Tuning the mean nearest-neighbour distance of Ni2CuSn (F-43m) by pressure

For Ni2CuSn (F-43m), the pressure is varied until the mean nearest-neighbour distance is 2.562 Å within 0.002 Å. All runs use PBEsol in SIESTA 5.4.2. The available settings are limited to 0, 2, 4, 6 and 8 GPa.

First run at 0 GPa: 2.567 Å. The value so far is too high. Since pressure usually brings the atoms closer together, the next run uses 4 GPa, which gives 2.550 Å. Taking the last two runs as a straight line, the target falls at about 1.2 GPa. The closest setting available, 2 GPa, yields 2.559 Å. No setting meets the tolerance. The target of 2.562 Å lies between the results for the neighbouring settings 0 GPa and 2 GPa, but neither is close enough. The closer is 2 GPa, with 2.559 Å. A straight line between the two reaches the target at about 1.3 GPa.

All runs described above are listed below in the order in which they were made.

| pressure (GPa) | mean nearest-neighbour distance (Å) |
|---|---|
| 0 | 2.567 |
| 4 | 2.550 |
| 2 | 2.559 |